## Search over strain along [100] under uniaxial stress for a target density in CoPt3Si3Ge (Pm)

The aim here is to find the strain along [100] under uniaxial stress at which the density of CoPt3Si3Ge (Pm) reaches 11.253 g/cm³ within 0.005 g/cm³, using PBE calculations in VASP. Runs are available at -1.5, -0.75, 0, +0.75 and +1.5 % and at no other settings, which means the setting in question can only be one of these.

The search begins at 0 %, where the result is 11.278 g/cm³.

It is known that stretching a crystal usually lowers its density. With the current value too high, this pointed the search toward +0.75 %, and the run there gave 11.254 g/cm³.

This satisfies the tolerance, and the search is complete.